Problem: at which biaxial strain in the (0001) plane does the density of GaBAsP (R3m) reach 4.44 g/cm³, to within 0.01 g/cm³? We answer this with optB88-vdW calculations in SIESTA 5.4.2. Keep in mind that calculations are available only at -1.2, 0, +1.2 and +2.4 %, so the answer has to be one of these settings.

A first run at 0 % gives 4.35 g/cm³. So far the result is too low. Recall that stretching a crystal usually lowers its density. Following that, we try -1.2 % next and obtain 4.44 g/cm³. This meets the target of 4.44 g/cm³ within the tolerance, so no further runs are needed.